The task is to find a crystal with an electron affinity of 4.18 eV, within 0.06 eV, among 11 films with (010) faces. Each candidate is calculated separately with LDA in CP2K. The crystal structures had been relaxed beforehand with a different method, PBEsol. The band gap of each candidate has been calculated before. The table that follows reports these results.

```
candidate,crystal structure,film,band gap (eV)
AlIn2Sb2P(010),Cm,8.8 Å,1.0
Cd3HgTe4(010),Cm,4.6 Å,2.2
La2ScInO6(010),P2_1/c,11.3 Å,2.7
ScIn2Cu3O6(010),C2/m,4.9 Å,0.7
Ga5InAs6(010),Cm,12.2 Å,0.8
Mg2ZnO3(010),Immm,4.2 Å,2.2
Sc3AlN4(010),C2/m,6.2 Å,0.9
Ga2HgSe2(010),–,"9 Å, Se at the surface",0.7
B4PN3(010),Cm,5.4 Å,2.5
K3Na2Cl5(010),Immm,12.1 Å,4.8
V2O5(010),Pmmn,17.3 Å,0.9
```

Among films with (010) faces, a larger band gap has in earlier results mostly gone together with a smaller electron affinity. The search draws on this tendency.

For B4PN3(010), the first candidate, the calculation yields 3.41 eV. This is too low, so a crystal with a smaller band gap comes next. It is AlIn2Sb2P(010), with a band gap of 1.0 eV, and it gives 4.13 eV. This value is close enough to the target of 4.18 eV. The search among the crystals ends here.